MgGeN2 (Pna2_1): surface energy against thickness of a film with (100) faces

Target: surface energy of MgGeN2 (Pna2_1) equal to 1.738 J/m² ± 0.006 J/m², varying the thickness of a film with (100) faces. Method: PBEsol, run in Quantum ESPRESSO. Only the settings 5.5, 8.2, 11 and 13.7 Å can be computed.

The search begins at 5.5 Å, where the value obtained is 1.638 J/m². An extreme setting was used first and gave a value below the target. The search is thus confined to the settings on the opposite side, of which 8.2 Å is taken next. It yields 1.735 J/m². The deviation from 1.738 J/m² is within the tolerance. The search is complete after two runs.